### Tuning the lattice parameter a of Ge3Sn5O8 (Cm) by pressure

Calculations with r2SCAN+rVV10 in VASP 6.6.1 were used to locate the pressure at which the lattice parameter a of Ge3Sn5O8 (Cm) came to 4.89 Å, within 0.01 Å. Only the settings 0, 0.5, 1 and 1.5 GPa were available for the calculations.

A first calculation was performed at 0 GPa and yielded 4.95 Å.
The next step followed from the fact that pressure usually shortens the lattice parameters. Given that the value so far was too high, 1 GPa was evaluated and produced 4.89 Å.
The run at 1 GPa gave 4.89 Å, which met the target of 4.89 Å, after two runs in total.